The task is to find which of 12 crystals with the Heusler structure has a density of 8.8 g/cm³, within 0.2 g/cm³. Single-candidate runs with PET-OMat-S in UPET are used. The following table gives the mean atomic mass, known beforehand, for every candidate.

| candidate | mean atomic mass (u) |
|---|---|
| HfCo2Sn | 104 |
| Ti2AlRu | 56 |
| VCo2Sn | 72 |
| NbAlFe2 | 58 |
| Sc2ZnGa | 56 |
| InAg2Au | 132 |
| InNi2Sn | 88 |
| ZnNi2C | 49 |
| MgIr2Ge | 120 |
| TmInCu2 | 103 |
| Co2NiSi | 51 |
| TmInAg2 | 125 |

In earlier results for crystals with the Heusler structure, mean atomic mass and density mostly rise together, with a higher mean atomic mass corresponding to a higher density. Candidates are chosen accordingly.

The first candidate is MgIr2Ge. Its density comes out as 13.8 g/cm³. The result is too high. Ti2AlRu, with a lower mean atomic mass of 56 u, follows and gives 6.0 g/cm³. Linear estimate from the last two points: target at a mean atomic mass of about 79 u. Closest remaining candidate: VCo2Sn, at 72 u. Result: 8.8 g/cm³. This crystal satisfies the tolerance for the target value 8.8 g/cm³, which ends the search after three runs.